Question: at which biaxial strain in the (010) plane does the band gap of GeSn3O8 (Pmmm) reach 0.633 eV, within 0.020 eV? Calculations with PBEsol in VASP 6.6.1 answer it. Runs can be made only at -1, -0.5, 0, +0.5 and +1 %. Settings in between cannot be run.

Start at 0 %. Result: 0.714 eV.

This is too high. One run does not show the direction. A second run at -1 % gives 0.895 eV.

From the last two runs, a straight line puts the target at about +0.45 %. At +0.5 % the value is 0.625 eV.

This lies within the tolerance. The search ends.